Picking out one of the crystals of space group Cm by its minimum direct gap

We're looking among 10 crystals of space group Cm for one with a minimum direct gap of 2.948 eV, to within 0.070 eV. We work through them one by one, using rSCAN in VASP. Before any of this, the crystal structures were relaxed using PBE.

For guidance, this is the known mean atomic mass of each candidate:

```
candidate  mean atomic mass (u)
HfTi2GeO8                    40
MgZn5Se6                     69
MgZn5Te6                     93
AlGa2InS6                    47
MgZn5O6                      37
AlGa3O6                      33
Sc2AlGaO6                    28
MgZn5S6                      45
Ga4InAs4P                    72
Al2In3BN6                    41
```

For crystals of space group Cm, a higher mean atomic mass has mostly gone with a smaller minimum direct gap in earlier results, so that's a useful guide here.

1. Our first calculation is for MgZn5Te6, and it gives 1.657 eV.
2. This is too low. A crystal with a lower mean atomic mass is next. This is MgZn5Se6, with a mean atomic mass of 69 u. It gives 1.863 eV.
3. Since the result is below the target, we pick MgZn5S6 with its lower mean atomic mass of 45 u. That gives 2.739 eV.
4. A straight line through the last two results puts the target at a mean atomic mass of about 39 u. The closest remaining candidate is HfTi2GeO8, at 40 u, and it gives 2.920 eV.

This crystal fits, and the search ends after four runs.